This section records a search for the biaxial strain in the (010) plane at which the minimum optical phonon frequency of SiGe (Pmma) equals 86.1 cm⁻¹ to within 0.5 cm⁻¹. All runs used PBEsol in VASP. I can only run the calculation at the following settings: -3, -2, -1 and 0 %.

The first run, at 0 %, gives 96.3 cm⁻¹. At the extreme setting used first, the result was too high. I therefore turned to the remaining side and ran −1 %, which gives 92.9 cm⁻¹. Drawing a straight line through the last two points puts the target at about −3.0 %. At −3 %, the closest available setting, the result is 86.1 cm⁻¹. This meets the target: at −3 % the result is 86.1 cm⁻¹, after three runs in all.